# Determination of the pressure at which YNbCoAu (Amm2) attains a specified mean nearest-neighbour distance

The pressure at which the mean nearest-neighbour distance of YNbCoAu (Amm2) reaches 2.6307 Å, within 0.0030 Å, is sought. It is determined by calculations with PBEsol in GPAW 26.7.0. Runs are limited to the following settings: 0, 3, 6 and 12 GPa.

Starting at 6 GPa, the calculation yields 2.6130 Å. The current value being too low, the next setting is taken on the side indicated by the fact that pressure usually brings the atoms closer together. At 3 GPa, 2.6256 Å is found. Since the target was approached but not reached, the search is continued to 0 GPa, where 2.6391 Å is obtained. No available setting gives a result within the tolerance. The target of 2.6307 Å lies between the results for 0 GPa and 3 GPa, which are neighbouring settings, but neither result is close enough. The closest is obtained at 3 GPa, with 2.6256 Å. A straight line between the two results reaches the target at about 1.9 GPa.